I tried to determine the biaxial strain in the (001) plane at which TiNbSn2O6 (I4mm) reaches a mean nearest-neighbour distance of 2.008 Å, allowing a deviation of 0.002 Å. All runs were done with PET-MAD-S 1.6 in UPET 0.3.1. My calculations are limited to the settings -1.5, 0, +1.5 and +3 %.

For a starting point I chose 0 %. This gave 1.991 Å. The value so far was too low. Since stretching a crystal usually moves its atoms apart, I moved to +1.5 %, which gave 2.009 Å. Since this lies within the tolerance, I took it as the final result and stopped.